**Screening crystals of space group R3m for a target maximum zone-centre phonon frequency without LO shift**

For 13 crystals of space group R3m I look for a maximum zone-centre phonon frequency without LO shift of 157 cm⁻¹, allowing 20 cm⁻¹. The maximum zone-centre phonon frequency without LO shift is calculated in UPET with PET-OMAD-S, one candidate after another. For every candidate I already have the mean atomic mass, as the following table shows.

```
candidate  mean atomic mass (u)
CdPbS2                       96
ZnSnN2                       53
Si6SnC                       37
BiAs                        142
InBAs2                       69
AlGa4As5                     68
In3AgAu2                    141
Al2SbP                       52
TaZnSb2                     122
CdPb3Se3S                   125
Si3Ge                        39
YSc2InN4                     44
In7As2N5                     73
```

For crystals of space group R3m, earlier results show that a lower maximum zone-centre phonon frequency without LO shift mostly comes with a higher mean atomic mass. This guides my choice among the candidates.

A first calculation, for CdPbS2, gives a maximum zone-centre phonon frequency without LO shift of 280 cm⁻¹.

Too high. I therefore pick TaZnSb2, whose mean atomic mass is higher at 122 u, and obtain 207 cm⁻¹.

A straight line through the last two results puts the target at a mean atomic mass of about 140 u. Of the candidates left, In3AgAu2 comes nearest with 141 u, and it gives 149 cm⁻¹.

This crystal fits 157 cm⁻¹, and it ends the search after three runs.